**Finding the biaxial strain in the (110) plane at which LiGeBO4 (I-4) reaches a target volume per atom**

Calculations with PBEsol in VASP were used to determine the biaxial strain in the (110) plane at which LiGeBO4 (I-4) attains a volume per atom of 9.970 Å³, within 0.010 Å³. Only the settings -0.5, 0, +0.5 and +1 % are accessible in the present set of runs.

A first calculation at 0 % results in 10.036 Å³. At this stage the result was too high. It is known that stretching a crystal usually gives it more volume, so -0.5 % was chosen next, giving 9.971 Å³. No further settings were tried, as this value falls within the tolerance. The search thus required two runs.